### Choice of the pressure for a wanted lattice parameter c in ZnPbSeS (P3m1)

The task is set for ZnPbSeS (P3m1). At which pressure does its lattice parameter c come to 23.34 Å, within 0.03 Å? Calculations with PET-OMat-S in UPET are used to answer this. Runs are possible only at 0, 2, 4 and 6 GPa.

The first run is made at 0 GPa. It gives 23.63 Å. 4 GPa is chosen next. The reason is that the current value is too high and pressure usually shortens the lattice parameters. The run at 4 GPa gives 23.16 Å. By a linear estimate, about 2.5 GPa is needed. This is rounded to 2 GPa. There, 23.34 Å is obtained. The result is close enough to 23.34 Å, and the search is complete.